Biaxial strain in the (001) plane as a route to a target mean nearest-neighbour distance in NiAg2Sn (P4/nmm)

Calculations with PET-OMAD-S in UPET 0.3.1 are used to find at which biaxial strain in the (001) plane the mean nearest-neighbour distance of NiAg2Sn (P4/nmm) comes to 2.693 Å, within 0.001 Å. Runs could be performed at -4.5, -3, -1.5 and 0 % and at no other settings.

The search begins at 0 %, which gives 2.701 Å. The value so far was too high. Since stretching a crystal usually moves its atoms apart, the next run moved to -3 %, which gave 2.693 Å. The result falls within the tolerance, which concluded the search.